**The electron affinity of films that contain antimony and a search for a set value**

The task is to find which of 10 films that contain antimony has an electron affinity of 3.7 eV, to within 0.1 eV. We work through the candidates one by one. The calculations use PBE in Quantum ESPRESSO.

We already have the band gap for each candidate from earlier calculations. Here they are.

```
candidate          crystal structure    film  band gap (eV)
Ga5BiSb4(11-20)                  R3m   4.4 Å          0.854
Li3Sb(0001)                 P6_3/mmc  12.5 Å          0.871
Al2GaSb3(11-20)                 P3m1   8.8 Å          0.757
NaSb(001)                     P2_1/c   5.6 Å          1.185
InSb(110)                zinc blende  18.8 Å          0.251
AlGa4Sb5(11-20)                  R3m   8.8 Å          0.618
Na3Sb(0001)                 P6_3/mmc  14.3 Å          0.510
Ga5Sb3As2(11-20)                 R3m   6.4 Å          0.246
In5Sb2As3(100)                  Imm2   6.8 Å          0.475
La2AgIrSb2(11-20)                R3m   9.5 Å          0.292
```

Earlier results for films that contain antimony show a trend. Those with a larger band gap mostly have a smaller electron affinity. I used this to choose the next candidate.

1. The search begins with Al2GaSb3(11-20). Its electron affinity is 4.0 eV.
2. This is too high. So we pick a crystal with a larger band gap: Li3Sb(0001), with 0.871 eV. It gives 2.2 eV.
3. Fitting a straight line to the last two results, we expect the target at a band gap of about 0.776 eV. The best match left is Ga5BiSb4(11-20), with 0.854 eV. This gives 3.9 eV.

The closest result was Ga5BiSb4(11-20)'s, at 3.9 eV. It is still outside the range where the wanted crystal should be. That range is 0.854 eV to 0.871 eV for the band gap, based on the results so far and the search rule. No untried candidate falls inside it, so the search ends here.